Volume per atom of ZnCdTeSe (P3m1) as a function of strain along [11-20] under uniaxial stress

We asked at which strain along [11-20] under uniaxial stress the volume per atom of ZnCdTeSe (P3m1) reaches 28.00 Å³, to within 0.01 Å³, and answered this with PBEsol calculations in VASP 6.6.1. Runs could be performed only at -0.8, 0, +0.8 and +1.6 %.

A first run at 0 % gives 28.08 Å³.

Our value is too high. We know that stretching a crystal usually gives it more volume, so the next setting to try is -0.8 %, and it yields 28.00 Å³.

The result falls within the tolerance, which completes the search after two runs.